# Crystals of space group F-43m that contain oxygen: screening for a target density

Our aim is a crystal with a density of 2.194 g/cm³, within 0.200 g/cm³, among 12 crystals of space group F-43m that contain oxygen. We calculate candidates one after the other with MACE-MPA-0 in MACE. We already know the mean atomic mass of all candidates, as the following table shows.

| candidate | mean atomic mass (u) |
|---|---|
| KBaHfNbO6 | 54.4 |
| SrCaNbFeO6 | 37.2 |
| BaSrHfPbO6 | 70.7 |
| RbIO4 | 46.1 |
| CaZnRh4O8 | 46.1 |
| BaSrZrVO6 | 46.3 |
| BaSrHfSnO6 | 61.8 |
| BaTaAlPbO6 | 64.8 |
| ZrSiO4 | 30.6 |
| BaSrHfGeO6 | 57.2 |
| BaNaZrBiO6 | 55.7 |
| KBaNbPbO6 | 57.3 |

The choice follows a trend from earlier results for crystals of space group F-43m that contain oxygen: where the mean atomic mass is higher, the density is mostly higher.

Our first calculation, for BaSrHfPbO6, yields a density of 7.709 g/cm³.

Too high. We therefore turn to SrCaNbFeO6, whose mean atomic mass is lower at 37.2 u, and obtain 4.810 g/cm³.

The result is too high, so we move to a crystal with a lower mean atomic mass: ZrSiO4, with 30.6 u. It gives 2.102 g/cm³.

This is the crystal in question, and the search ends after three runs.